This page records a search for the share of Ga replaced by In that brings the lattice parameter a of GaSe (single layer) to 3.947 Å (tolerance 0.010 Å), using PET-OMAD-S in UPET. I have 0, 33.3, 66.7, 83.3 and 100 % to choose from when setting up runs, and nothing in between.

The first run, at 66.7 %, gives 3.891 Å. That is too low, and one run does not show which way to go, so I tried 0 %. It gives 3.740 Å. I reversed direction and ran 83.3 %, which gives 3.940 Å. That is close enough to 3.947 Å, so I ended the search here.

For reference, I have collected all of these runs below in the order I ran them.

| share replaced (%) | a (Å) |
|---|---|
| 66.7 | 3.891 |
| 0 | 3.740 |
| 83.3 | 3.940 |